We calculate the minimum direct gap of 11 crystals that contain zinc one by one with LDA (VWN) in FLEUR until one reaches 1.490 eV within 0.100 eV. The crystal structures come from an earlier relaxation with PBEsol.

For all candidates, the mean atomic mass is known in advance, as the following table shows.

<table>
<tr><th>candidate</th><th>structure</th><th>mean atomic mass (u)</th></tr>
<tr><td>ZnCd3F8</td><td>Cmmm</td><td>46.22</td></tr>
<tr><td>Mg6ZnS7</td><td>R-3m</td><td>31.12</td></tr>
<tr><td>Mg3ZnO4</td><td>Pm-3m</td><td>25.29</td></tr>
<tr><td>ZnCd2Se3</td><td>P3m1</td><td>87.85</td></tr>
<tr><td>Mg3ZnO4</td><td>R-3m</td><td>25.29</td></tr>
<tr><td>ZnSiO3</td><td>R32</td><td>28.29</td></tr>
<tr><td>MgZnSe2</td><td>R3m</td><td>61.91</td></tr>
<tr><td>Zn3CdO4</td><td>P3m1</td><td>46.57</td></tr>
<tr><td>ZnBeS2</td><td>P3m1</td><td>34.63</td></tr>
<tr><td>MgZnO2</td><td>Pmc2_1</td><td>30.42</td></tr>
<tr><td>ZnPbSe2</td><td>P3m1</td><td>107.63</td></tr>
</table>

Earlier results establish a rule that holds for crystals that contain zinc: as the mean atomic mass rises, the minimum direct gap mostly falls. This rule steers the search.

We calculate ZnBeS2 first and obtain 3.052 eV. The result is too high. A higher mean atomic mass points to MgZnSe2, with 61.91 u, and the calculation gives 1.440 eV. The result matches the target within the tolerance, which identifies this crystal as the one sought.